We look for the number of layers that brings the electron affinity of CdI2 (P3m1) to 3.908 eV, to within 0.005 eV, with optB88-vdW calculations run in CP2K. The available settings are 1, 2, 3 and 4 layers, and no others.

We start at 2 layers and obtain 3.989 eV. Too high. With a single point the direction is unknown, so we try 4 layers, which gives 3.999 eV.

The result moved in the wrong direction. Going to the other side, at 1 layer, gives 3.907 eV. That meets the target 3.908 eV within the tolerance. Search complete after three runs.